Which of these 12 crystals of two elements has a Sommerfeld coefficient of 30.11 mJ/(K²·mol of atoms), within 1.00 mJ/(K²·mol of atoms)? We find out by running PBEsol+DMFT in w2dynamics 1.1.5 on the bands of Quantum ESPRESSO 7.5 on one candidate at a time. We take the crystal structures as relaxed beforehand with r2SCAN, and compute everything here on top of them. DMFT describes the paramagnet at 600 K.

Earlier calculations already give the quasiparticle mass enhancement of each candidate, so we list them here.

```
candidate            mass enhancement
RhW (P4/mmm)                     1.04
Nb4Al3 (P6/mmm)                  1.13
Nb15In (Pm-3m)                   1.12
PdPb (NiAs type)                 1.02
Fe7Cu (Fm-3m)                    4.79
Pd4W (I4/m)                      1.03
AlNi3 (Cu3Au type)               1.66
TiZn (CsCl type)                 1.26
Co2B (antifluorite)              1.63
MoP (NiAs type)                  1.11
Mo2Si (P-62m)                    1.12
CoNi3 (Cu3Au type)               3.21
```

Among crystals of two elements, a larger quasiparticle mass enhancement mostly goes with a larger Sommerfeld coefficient, judging by earlier results. That guides our choice here.

The first candidate is AlNi3, which gives 5.01 mJ/(K²·mol of atoms). Since we're below the target, we try Fe7Cu, with its larger quasiparticle mass enhancement of 4.79. It gives 30.75 mJ/(K²·mol of atoms). So this is the crystal we are looking for, and we stop after two runs.